### Screening crystals of four elements for a chosen effective electron mass

Among 9 crystals of four elements, one with an effective electron mass of 1.087 mₑ, within 0.030 mₑ, is sought. Candidates are calculated one at a time with LDA in FLEUR. Before these calculations, the structures were relaxed with r2SCAN+D3(BJ). The following table gives, for each candidate, the band gap obtained in earlier calculations.

```
candidate            band gap (eV)
BaSrTl4O4 (P2/m)              1.31
GaInSeS (P6_3mc)              0.67
WMoSe2S2 (P-6m2)              0.50
Rb2CaH2Cl2 (P4/mmm)           3.36
Na2CaH2Cl2 (P4/mmm)           2.30
Sb2TeSeS (R3m)                0.65
La2SeCl2F2 (R-3m)             2.48
BiSbTeSe2 (R3m)               0.46
Cs2CaH2Cl2 (P4/mmm)           3.45
```

In crystals of four elements, as earlier results show, the effective electron mass mostly rises with the band gap, being larger where the band gap is larger, and the choice follows this.

1. First, BaSrTl4O4 is calculated, giving 0.258 mₑ.
2. Since the result is too low, Cs2CaH2Cl2 is taken next, with its larger band gap of 3.45 eV. It gives 1.100 mₑ.

The result meets the target of 1.087 mₑ within the tolerance, so this is the crystal sought.